Goal: the thickness of a film with (001) faces where Cs2Se (Pnma)'s ionisation energy comes to 2.802 eV, within 0.030 eV. Calculations are done with r2SCAN in VASP. Runs are possible only at 5.3, 10.7, 16 and 21.4 Å.

At 21.4 Å, the first run gives 2.889 eV. The first value was too high, and it came from an end setting. Only one direction is open. The next run uses 16 Å and gives 2.879 eV. The direction was right, but the step was too short. So we go on to 5.3 Å. The result is 2.259 eV. The results at 5.3 Å and 16 Å bracket the target. The next run is at 10.7 Å, which lies in between. It gives 2.805 eV. The result is close enough to 2.802 eV. The search ends after four runs.